We want to know at which biaxial strain in the (010) plane the volume per atom of PdPt3SiGe3 (Pm) comes to 16.71 Å³, allowing 0.02 Å³ either way. PBE calculations in CP2K will tell us. In this exercise, calculations are limited to -1.6, -0.8, 0, +0.8 and +1.6 %.

The first run, at 0 %, gives 16.59 Å³. At this point the result is too low, and stretching a crystal usually gives it more volume. The search therefore continues with +0.8 %, which yields 16.70 Å³. The result is within the tolerance, and the search is finished after two runs.